Question: which of 9 films that contain gallium has an ionisation energy of 5.098 eV, within 0.030 eV? The ionisation energy is calculated with PBE in the unnamed code, one candidate at a time. Earlier calculations give the mean nearest-neighbour distance of each candidate:

| candidate | crystal structure | film | mean nearest-neighbour distance (Å) |
|---|---|---|---|
| GaInAsN(11-20) | R3m | 5.7 Å | 2.102 |
| GaInAsP(010) | Cm | 4.1 Å | 2.400 |
| AlGaBAs3(11-20) | P3m1 | 7.7 Å | 2.260 |
| GaInSb2(11-20) | P3m1 | 4.5 Å | 2.688 |
| AlGaIn2Sb4(010) | Cm | 4.5 Å | 2.698 |
| AlGa2In3As3P3(10-10) | P31m | 18.5 Å | 2.474 |
| GaSb(110) | zinc blende | 6.6 Å | 2.684 |
| Ga3As2P(100) | I-4m2 | 10.0 Å | 2.421 |
| LaGaO3(11-20) | R-3c | 8.4 Å | 2.037 |

For films that contain gallium, earlier results indicate that the ionisation energy is mostly lower where the mean nearest-neighbour distance is larger. The search uses this to decide which candidate to try. The search starts with AlGaIn2Sb4(010). The result is 4.884 eV. Too low. Next is a crystal with a smaller mean nearest-neighbour distance, AlGa2In3As3P3(10-10) at 2.474 Å. Result: 4.760 eV. AlGa2In3As3P3(10-10) goes against the rule of thumb. Its result is further from the target. The mean nearest-neighbour distance alone does not decide. The search continues. With the result too low, the search moves to AlGaBAs3(11-20), whose mean nearest-neighbour distance is 2.260 Å, a smaller value. It yields 5.080 eV. This is the one that was looked for, with the target of 5.098 eV met.